## A crystal with the wanted net spin moment per atom among crystals of space group C2/m

I search 10 crystals of space group C2/m for a net spin moment per atom of 1.715 μB, within 0.060 μB. Each candidate gets its own r2SCAN calculation in VASP 6.6.1. These values use structures that I first relax with PBEsol.

The table below lists the density of states near the Fermi level of each candidate from earlier calculations.

| candidate | DOS within 0.2 eV of the Fermi level (states/eV per atom) |
|---|---|
| Co5Rh | 0.85 |
| MnFe2Co | 0.91 |
| AlFeBi2O6 | 0.25 |
| MnCoNi2 | 0.86 |
| SrEuGa8 | 0.28 |
| Sr2ZrRuO6 | 0.25 |
| FeCo3Si2 | 0.50 |
| AlRuSb2O6 | 0.19 |
| Co3Ni2 | 0.76 |
| Co5Ru | 0.78 |

The choice follows a trend from earlier results for crystals of space group C2/m: a higher density of states near the Fermi level mostly comes with a larger net spin moment per atom.

I start with Sr2ZrRuO6, which gives 0.200 μB. Too low, so I move to a higher density of states near the Fermi level. Co5Rh has 0.85 states/eV per atom and comes out at 1.687 μB. With 1.687 μB, Co5Rh meets the target. That takes two runs.